# Search among crystals that contain selenium for a target mean nearest-neighbour distance

Sought is the crystal among 13 crystals that contain selenium with a mean nearest-neighbour distance of 2.44 Å, within 0.01 Å. The mean nearest-neighbour distance is calculated one candidate at a time with PBE+D3(BJ) in the unnamed code.

The mean atomic mass, already known for each candidate, is listed below.

```
candidate,structure,mean atomic mass (u)
As2SeSBr2,P2_1/m,70.1
ZrHf2Se6,P-31m,102.4
ZrSnSe4,P-3m1,87.6
Nb2W2Se7S,P3m1,94.9
HfSnSeS3,C2/m,78.7
SbAsTe2Se,R3m,106.2
Ga2SeS2,P-3m1,56.5
NbSeS,P6_3mc,68.0
NbSnSe4,P2/m,87.9
NbWTeSe3,P3m1,106.9
Mo4Se7S,Pm,80.7
In4TeSe2S,P3m1,97.1
TaSnSe4,P-3m1,102.6
```

In choosing among the candidates, use is made of the observation that, for crystals that contain selenium, a higher mean atomic mass mostly goes with a larger mean nearest-neighbour distance.

For Ga2SeS2, the first candidate, the mean nearest-neighbour distance comes out as 2.32 Å.

Too low. A higher mean atomic mass is chosen next, that of As2SeSBr2 (70.1 u), which yields 2.52 Å.

From a straight line through the two latest results, a mean atomic mass of about 64.7 u is expected. Of the remaining crystals, NbSeS (68.0 u) is nearest, giving 2.51 Å.

No crystal meeting the target of 2.44 Å was found. The results and the search rule place the required mean atomic mass in the interval from 56.5 u to 68.0 u, and this interval is not reached by any candidate not yet computed. The result closest to it was that of NbSeS, with 2.51 Å.